# A wanted defect formation energy among magnesium vacancies

The search is among 9 magnesium vacancies. The target is a defect formation energy of 3.810 eV, within 0.300 eV. Calculations are made singly, with PBE in VASP 6.6.1.

The outward shift of the neighbours of each candidate is known from earlier calculations. The values are listed below.

```
candidate  crystal structure                                                                   defect  mean outward shift of neighbours (Å)
RbMgF3      cubic perovskite                                             Mg vacancy, cell of 34 atoms                                 0.257
MgAl2                   Cmcm                                             Mg vacancy, cell of 35 atoms                                -0.064
Mg2SiSnN4                I-4                               Mg vacancy (site 1 of 2), cell of 31 atoms                                 0.202
Mg4SiGeO8               Ima2                               Mg vacancy (site 3 of 4), cell of 27 atoms                                 0.147
MgSnAs2                  R3m                                             Mg vacancy, cell of 27 atoms                                -0.384
MgTe                wurtzite  Mg vacancy, −0.75% biaxial strain in the (0001) plane, cell of 35 atoms                                -0.102
MgZn2O3                 P3m1  Mg vacancy, +0.75% biaxial strain in the (0001) plane, cell of 23 atoms                                 0.233
MgZn4O5                 R-3m                                             Mg vacancy, cell of 39 atoms                                 0.149
Mg3Cu3As4              P-43m                                             Mg vacancy, cell of 39 atoms                                -0.170
```

It has been found for magnesium vacancies that, where the outward shift of the neighbours is larger, the defect formation energy is mostly higher as well. This guides the search.

The first choice is the Mg vacancy in MgSnAs2, with a result of 2.865 eV. The result is too low. A larger outward shift of the neighbours is therefore sought. The Mg vacancy in Mg3Cu3As4 is chosen (-0.170 Å), and it gives 1.129 eV. For the Mg vacancy in Mg3Cu3As4, the value moved the wrong way. The outward shift of the neighbours is therefore not the only factor. The search goes on. Since the value is too low, the next choice is the Mg vacancy in MgTe, with a larger outward shift of the neighbours of -0.102 Å. The calculation returns 3.945 eV. The crystal sought has therefore been found.